Using PBEsol+D3(BJ) in VASP 6.6.1, we will calculate the formation energy of 10 crystals that contain indium one by one until we find one at −0.70 eV/atom, allowing a deviation of 0.07 eV/atom.

Since the volume per atom of each candidate was calculated earlier, we can list it right away:

```
candidate,volume per atom (Å³)
Ga2In2SbAs3 (Pm),25.901
InCuSe2 (P-4m2),23.374
In2CdO4 (spinel),13.712
ZnIn2SiO6 (P-6m2),11.386
MgIn2O4 (spinel),12.590
ZnIn2GeO6 (P-6m2),11.831
Al2In4As5P (P3m1),25.137
CuInS2 (P-4m2),20.178
GaInSbN (Pmm2),20.077
Zn2In2S5 (R3m),20.913
```

What do earlier results for crystals that contain indium tell us? Mostly, a larger volume per atom goes together with a higher formation energy, and we will let this guide the choice. The first candidate is InCuSe2, and its formation energy comes out as −0.33 eV/atom. Because the result is too high, we choose Zn2In2S5, whose volume per atom of 20.913 Å³ is smaller. Its result is −0.70 eV/atom. This crystal matches the target, which ends the search after two runs.